Nb3W3C5 (Cm): adjusting share of Nb replaced by Ta to reach a set formation energy

The formation energy of Nb3W3C5 (Cm) should come to -0.3094 eV/atom, within 0.0004 eV/atom. The share of Nb replaced by Ta that achieves this is sought with PET-MAD-S 1.6 in UPET 0.3.1. The available settings are 0, 33.3, 66.7 and 100 %, and nothing in between can be run.

Starting at 66.7 % yields -0.3138 eV/atom.

That is too low. One run cannot show which way to go, so a second one follows at 0 %. It gives -0.3086 eV/atom.

Between 0 % and 66.7 % the value crosses the target. A run at 33.3 %, which lies between, gives -0.3096 eV/atom.

Close enough to -0.3094 eV/atom. The search stops after three runs.